We asked at which pressure the mean nearest-neighbour distance of Sr2MgTeO6 (P4/mmm) reaches 2.0451 Å, to within 0.0020 Å, and answered this with PBEsol calculations in the unnamed code. Only the settings 0, 2, 4 and 6 GPa are accessible in these calculations.

The first run, at 0 GPa, gives 2.0661 Å.

Our value is too high. We know that pressure usually brings the atoms closer together, so the next setting to try is 2 GPa, and it yields 2.0574 Å.

The linear estimate based on the last two runs is about 4.8 GPa. At 4 GPa, the nearest setting available, the result is 2.0492 Å.

This moved toward the target but fell short of it. Going further, to 6 GPa, gives 2.0415 Å.

No available setting meets the tolerance. The results for 4 GPa and 6 GPa, which are neighbours, bracket the target of 2.0451 Å, and of the two, 6 GPa comes closest with 2.0415 Å. Linear interpolation puts the target at about 5.1 GPa.